Finding a crystal with a chosen formation energy among crystals that contain potassium

Which of these 9 crystals that contain potassium has a formation energy of -2.655 eV/atom, within 0.080 eV/atom? We calculate the formation energy for one candidate at a time, using LDA in SIESTA.

From earlier calculations we already know the mean nearest-neighbour distance of each candidate. Here they are:

```
candidate	mean nearest-neighbour distance (Å)
K2SiO3 (Cmcm)	2.014
KTaO3 (cubic perovskite)	2.137
KInO2 (R-3m)	2.248
KMg2GaS4 (I-42m)	2.408
KNaLi2Te2 (Pccm)	2.932
KNaLi2Te2 (Pmma)	2.939
KLi3Nb4O12 (R3)	1.961
KAg2Cl3 (Immm)	2.679
K2TaSbO6 (P4/mmm)	2.136
```

We can use a trend seen in earlier results for crystals that contain potassium. Those with a larger mean nearest-neighbour distance mostly have a higher formation energy, which tells us where to look. For KMg2GaS4, the first one we try, the formation energy is -1.326 eV/atom. That is too high, so next we try a crystal with a smaller mean nearest-neighbour distance: K2SiO3, whose mean nearest-neighbour distance is 2.014 Å. It gives -2.632 eV/atom. We have found our crystal, so the search is finished.